For Al2CdS4 (I-4), find the uniaxial strain along x that gives an energy above the undeformed crystal of 0.9 meV/atom, within 0.2 meV/atom. Method PBEsol, program unnamed. The settings are limited to -3, -2.25, -1.5 and -0.75 %.

Run 1, at -0.75 %, gives 0.2 meV/atom. Because the energy rises as the crystal is deformed further and the current value is too low, -2.25 % is tried next. It gives 2.1 meV/atom.

Target between -2.25 % and -0.75 %, so a run at -1.5 %: 0.9 meV/atom. This is within tolerance, and the search ends after three runs.